At what biaxial strain in the (0001) plane does the band gap of SrAlSiH (P3m1) reach 0.481 eV, within 0.010 eV? Calculations with PBEsol in Quantum ESPRESSO answer this. Only -2.25, -1.5, -0.75 and 0 % can be used as settings.

The search starts at 0 %. The result there is 0.410 eV. The first run sat at the edge of the available settings. It came out too low. Settings on only one side are left to try. The run with -0.75 % gives 0.459 eV. The direction was right, the distance too short. A run at -2.25 % gives 0.567 eV. The target is bracketed by -2.25 % and -0.75 %. A run at -1.5 %, inside that range, gives 0.511 eV. The target of 0.481 eV is bracketed by -1.5 % and -0.75 %. These are adjacent settings. Neither result lies within the tolerance. -0.75 % gives the closest value, 0.459 eV. On a straight line between the two, the target is reached at about -1.07 %.